This brief records a search among 11 crystals of three elements for a basal-plane lattice thermal conductivity at 300 K of 35.77 W/(m K) (tolerance 1.00 W/(m K)). Each candidate is calculated in turn with VASP at the PBEsol level.

The transverse speed of sound of each candidate is known from earlier calculations and is listed below.

```
candidate,transverse speed of sound (km/s)
CdP2O6 (P-31m),4.193
CdHgS2 (P-4m2),1.633
MgHg2S3 (I-4m2),1.663
Hg3TeS2 (I-4m2),1.312
GaAgTe2 (I-42d),1.734
B3PN2 (I-4m2),8.723
In3AsP2 (I-4m2),2.448
KLiSe (P4/nmm),2.363
CsScSe2 (R-3m),2.276
InAsS4 (I-4),1.731
CaCO3 (R-3c),3.458
```

Earlier results for crystals of three elements show that those with a higher transverse speed of sound mostly also have a higher basal-plane lattice thermal conductivity at 300 K. This relation guides the choice of the next candidate. GaAgTe2 is calculated first. Its basal-plane lattice thermal conductivity at 300 K is 2.82 W/(m K). The result is too low, so a crystal with a higher transverse speed of sound is taken next: In3AsP2, with a transverse speed of sound of 2.448 km/s. It gives 35.49 W/(m K). This crystal therefore meets the requirement, and the search concludes after two runs.